Target density for SiGe4Sn3 (P-43m) and the biaxial strain in the (001) plane that gets there

This search looks for the biaxial strain in the (001) plane giving SiGe4Sn3 (P-43m) a density of 5.321 g/cm³, with a tolerance of 0.010 g/cm³. Each run is a MACE-MPA-0 calculation in MACE. Worth bearing in mind that runs are limited to -2.4, -1.2, 0, +1.2 and +2.4 %.

A first calculation at 0 % comes out at 5.222 g/cm³. Because stretching a crystal usually lowers its density, and the current value is too low, -1.2 % is the setting to try next. It gives 5.272 g/cm³. By a linear estimate the target sits at about -2.4 %, so the next run is at the nearest available setting, -2.4 %. Result: 5.321 g/cm³. With 5.321 g/cm³ at -2.4 %, the target of 5.321 g/cm³ is met, and the search ends after three runs.